At what thickness of a film with (100) faces does TiTa (Cmmm) reach a density of states near the Fermi level of 1.371 states/eV per atom, to within 0.004 states/eV per atom? Calculations with PBEsol in GPAW answer this. Only the settings 4.9, 6.5, 8.1 and 9.7 Å are available for runs.

At 8.1 Å, the first value obtained is 1.393 states/eV per atom.
Too high, then, and with one run there is no telling which direction helps. A run at 4.9 Å follows and yields 1.372 states/eV per atom.
That is close enough to the target of 1.371 states/eV per atom, and the search stops after two runs.